Target: a transverse speed of sound of 2.224 km/s ± 0.090 km/s. Candidates: 11 crystals of space group Cm. Method: SevenNet-l3i5, SevenNet, one candidate per run.

The candidates and their mean nearest-neighbour distance, as obtained in earlier calculations, are set out below.

```
candidate    mean nearest-neighbour distance (Å)
Mg3Pb3Se2S4                                 2.74
Si5Ge6Sn                                    2.44
Mg4Zn3O7                                    2.13
GdAlGa2O6                                   1.89
AlGa5N6                                     1.95
Si5Ge3Sn4                                   2.50
MgZnSi2GeO8                                 1.73
Cu2GeSe3                                    2.40
Mg3ZnSe4                                    2.54
ZnHgS2                                      2.44
CsRbGa6                                     2.88
```

Within crystals of space group Cm, the mean nearest-neighbour distance and the transverse speed of sound have so far tended to move in opposite directions, those with a larger mean nearest-neighbour distance mostly having a lower transverse speed of sound. This informs the selection.

Candidate 1: Mg3Pb3Se2S4. Result: 2.059 km/s. Below target. Next: Mg3ZnSe4, smaller mean nearest-neighbour distance (2.54 Å). Result: 2.197 km/s. This crystal meets the target of 2.224 km/s, which concludes the search after two runs.